I wanted to find the strain along [1-100] under uniaxial stress at which MgTe (wurtzite) had a volume per atom of 33.538 Å³, to within 0.010 Å³, and ran PET-OMAD-S calculations in UPET 0.3.1 to find it. Runs were possible at 0, +1, +2 and +3 % and at no other settings.

I started at 0 %, which gave 33.342 Å³. Since stretching a crystal usually gives it more volume and the current value was too low, the next run went to +2 %. That run gave 33.535 Å³. With that run inside the tolerance, the search was complete after two runs.